Task: find which of 9 crystals that contain silicon has a minimum direct gap of 4.9 eV, within 0.2 eV. The minimum direct gap is calculated for one candidate at a time with LAK in VASP. For guidance, the mean atomic mass of each candidate is known and tabulated here.

```json
[
  {"candidate": "LuSiO", "structure": "R-3m", "mean atomic mass (u)": 73.0},
  {"candidate": "SiC", "structure": "zinc blende", "mean atomic mass (u)": 20.0},
  {"candidate": "Si3Ge", "structure": "Fmm2", "mean atomic mass (u)": 39.2},
  {"candidate": "SiCO4", "structure": "F-43m", "mean atomic mass (u)": 17.3},
  {"candidate": "SiO2", "structure": "P6_222", "mean atomic mass (u)": 20.0},
  {"candidate": "OsSi", "structure": "P2_13", "mean atomic mass (u)": 109.2},
  {"candidate": "Si3Ge2Sn", "structure": "P3m1", "mean atomic mass (u)": 58.0},
  {"candidate": "TiSi2O6", "structure": "C2", "mean atomic mass (u)": 22.2},
  {"candidate": "Si5GeSn2", "structure": "Cmm2", "mean atomic mass (u)": 56.3}
]
```

In earlier results for crystals that contain silicon, mean atomic masses and minimum direct gaps mostly moved in opposite directions: a higher mean atomic mass, a smaller minimum direct gap. This trend guides the selection here.

The search begins with SiCO4, for which the result is 5.6 eV.

The result is too high. TiSi2O6, with a higher mean atomic mass (22.2 u), follows and gives 4.9 eV.

This crystal meets the target, and no further candidates need to be checked.